In this example we search 13 crystals of four elements for one with an effective hole mass of 2.104 mₑ, within 0.070 mₑ. Each candidate's effective hole mass is calculated in turn with GLLB-SC in GPAW 26.7.0. Before these calculations, the crystal structures were relaxed with a different method, PBE. From earlier calculations we already know the minimum direct gap of each candidate:

```
candidate,structure,minimum direct gap (eV)
HfGeSn2O8,Imm2,3.513
Zn2CdSe2S,Cm,1.938
BeCd2TeSe2,P3m1,1.764
BaSrMg4P4,P-3m1,2.989
YScGa4N6,Cm,4.255
Li2TaNbO6,R-3,5.322
YScGaN3,P3m1,3.285
K2CuBiBr6,Fm-3m,2.908
BaSrMg4Sb4,P-3m1,2.525
Sc4Ga3BN8,Pm,3.662
ZnCd2TeSe2,P3m1,1.139
Na2YAuCl6,Fm-3m,4.293
YAl4BN6,P3m1,4.272
```

We can use earlier results for crystals of four elements here: those with a larger minimum direct gap mostly have a larger effective hole mass, so this guides the choice.

First, YAl4BN6: the calculation gives 0.977 mₑ. The result is below the target, so the next candidate should have a larger minimum direct gap. We choose Li2TaNbO6, with 5.322 eV, and get 2.119 mₑ. With 2.119 mₑ, Li2TaNbO6 is close enough to 2.104 mₑ, so we can stop here.